The biaxial strain in the (110) plane at which SnSe (rock salt) reaches a target volume per atom

Using PBE in SIESTA 5.4.2, we determine the biaxial strain in the (110) plane at which SnSe (rock salt) attains a volume per atom of 28.8 Å³, to within 0.1 Å³. We compute this quantity only at -2.4, -1.2, 0, +1.2 and +2.4 %.

The first run, at 0 %, gives 28.4 Å³. Because stretching a crystal usually gives it more volume and the present value is too low, we choose +2.4 % as the next setting. It gives 29.2 Å³. The straight line through the two most recent points crosses the target at roughly +1.2 %. Running at +1.2 %, as close as the settings allow, gives 28.8 Å³. With this value inside the tolerance around the target of 28.8 Å³, the search concludes.